# BaAl9Fe2 (P6/mmm): finding the biaxial strain in the (0001) plane that gives the wanted mean nearest-neighbour distance

The task: find the biaxial strain in the (0001) plane at which BaAl9Fe2 (P6/mmm) has a mean nearest-neighbour distance of 2.5145 Å, within 0.0008 Å. We use PET-MAD-S 1.6 in UPET for each run. Keep the available settings in mind. They are -1.5, -1, -0.5 and 0 %, and nothing in between.

At 0 %, the first run gives 2.5203 Å. The last value was too high. Since stretching a crystal usually moves its atoms apart, the right move is toward -1 %. The result there is 2.5119 Å.

Using a straight line through the last two runs, we expect the target near -0.69 %. The closest setting is -0.5 %, and it gives 2.5160 Å. Neither -1 % nor -0.5 % gives a result within the tolerance. These two settings sit next to each other, and 2.5145 Å lies between what they give. So there is no setting left to try. The nearest result comes from -0.5 %: 2.5160 Å. Joining the two results with a straight line gives about -0.68 % for the target.